The aim was to find the thickness of a film with (11-20) faces at which the electron affinity of Cd4SeS3 (P3m1) reached 4.087 eV, within 0.030 eV. This was answered with PBE calculations in the unnamed code. No runs were possible between or beyond the listed settings, which were 4.2, 6.4, 8.5 and 10.6 Å.

The search began at 4.2 Å, which gave 3.810 eV. With the first run already at the end of the available settings and its result too low, only one side was left to search. The run at 6.4 Å followed and gave 4.102 eV. With this the target was reached within the tolerance. The search took two runs in total.